**Which biaxial strain in its plane gives MgAl2H8 (single layer) the band gap we want**

So for MgAl2H8 (single layer), we're looking for the biaxial strain in its plane where the band gap comes out at 5.252 eV, within 0.009 eV. The runs are r2SCAN, done in GPAW 26.7.0. The choices are 0, +0.5, +1 and +1.5 %. Those are the only settings we can run.

Start with 0 %. It comes out at 5.421 eV. Too high at the extreme setting. So we can drop that end and look only the other way. +0.5 % is next. The result is 5.363 eV. A linear estimate from the last two runs says about +1.46 %. Closest available is +1.5 %. It gives 5.248 eV. That is inside the tolerance. We end the search after three runs.